Maximum zone-centre phonon frequency without LO shift across crystals of space group C2 that contain oxygen: a search for a target value

Among 12 crystals of space group C2 that contain oxygen, we look for a maximum zone-centre phonon frequency without LO shift of 973 cm⁻¹ within 20 cm⁻¹, computing each candidate with MACE-MPA-0+D3(BJ) in MACE. We start from the mean atomic mass, which is known for all candidates:

| candidate | mean atomic mass (u) |
|---|---|
| P4S3O3 | 26.8 |
| Si3SnO8 | 27.6 |
| Si3CO8 | 18.7 |
| GeC2O6 | 21.4 |
| Sb4S3O3 | 63.1 |
| Ge2CO6 | 28.1 |
| Bi4S3O3 | 98.0 |
| LaNb2AlO8 | 40.0 |
| As4S3O3 | 44.4 |
| Si2GePbO8 | 38.7 |
| TiSi2SnO8 | 29.2 |
| Hf2CO6 | 51.7 |

Among crystals of space group C2 that contain oxygen, a higher mean atomic mass has mostly gone together with a lower maximum zone-centre phonon frequency without LO shift in earlier results, and the search makes use of this. The first candidate is As4S3O3, and its maximum zone-centre phonon frequency without LO shift comes out as 676 cm⁻¹. This is too low, so we take a crystal with a lower mean atomic mass next: Si3CO8, whose mean atomic mass is 18.7 u. It gives 1154 cm⁻¹. A straight line through the two latest results points to a mean atomic mass near 28.4 u. Of the candidates left, Ge2CO6 (28.1 u) fits best. It gives 970 cm⁻¹. With its value inside the tolerance around the target of 973 cm⁻¹, this crystal completes the search after three runs.